Finding a target volume per atom within crystals that contain selenium

Goal: a volume per atom of 32.12 Å³, with a tolerance of 0.50 Å³. Candidates: 11 crystals that contain selenium. Method: PET-OMat-S in UPET, one crystal per run.

For all candidates, the mean atomic mass is available beforehand:

| candidate | structure | mean atomic mass (u) |
|---|---|---|
| MgZnSe2 | R-3m | 61.91 |
| Zn3Cd3TeSe3S2 | Cm | 80.17 |
| BaHg2SnSe4 | I222 | 121.64 |
| Pb6Te3Se2S | Pmm2 | 151.33 |
| CdSn2Pb3Te3Se3 | Amm2 | 132.60 |
| In8Ge2Sb4SeS | Amm2 | 103.87 |
| Zn2SeS | P-4m2 | 60.45 |
| RbBiP2Se6 | P2_1 | 83.02 |
| ZnCu2SnTeSe2S | P1 | 78.60 |
| TlSe | CsCl type | 141.68 |
| Ni2TeSe | P-3m1 | 80.99 |

The choice rests on earlier results for crystals that contain selenium. There, the volume per atom is mostly larger where the mean atomic mass is higher.

ZnCu2SnTeSe2S comes first, with a volume per atom of 24.20 Å³.

Below target, so BaHg2SnSe4 is chosen for its higher mean atomic mass of 121.64 u. It yields 30.88 Å³.

The last two points suggest, on a straight line, a mean atomic mass of about 129.63 u. With 132.60 u, CdSn2Pb3Te3Se3 is the closest remaining choice, giving 31.03 Å³.

To bring the value up, the next candidate has a higher mean atomic mass: TlSe (141.68 u). It returns 26.67 Å³.

Against the tendency, TlSe landed further from the target. Clearly mean atomic mass alone does not decide. To bring the value up, the next candidate has a higher mean atomic mass: Pb6Te3Se2S (151.33 u). It returns 32.43 Å³.

This is the crystal that was looked for.